Finding the strain along [0001] under uniaxial stress at which AlGa2InO6 (R3) reaches a target volume per atom

At which strain along [0001] under uniaxial stress does the volume per atom of AlGa2InO6 (R3) reach 10.186 Å³, within 0.020 Å³? This section answers the question with MACE-MPA-0 calculations in MACE. Calculations are available only at -3, -1.5, 0, +1.5 and +3 %.

The initial run is made at +3 % and gives 10.529 Å³.
It is known that stretching a crystal usually gives it more volume. Given a result that is too high, the search continued with +1.5 %, which gave 10.437 Å³.
A linear estimate from the last two runs places the target near −2.6 %. The closest setting that can be used is −3 %, and it yields 10.175 Å³.
The search ends at −3 % with a value of 10.175 Å³, which lies within the tolerance.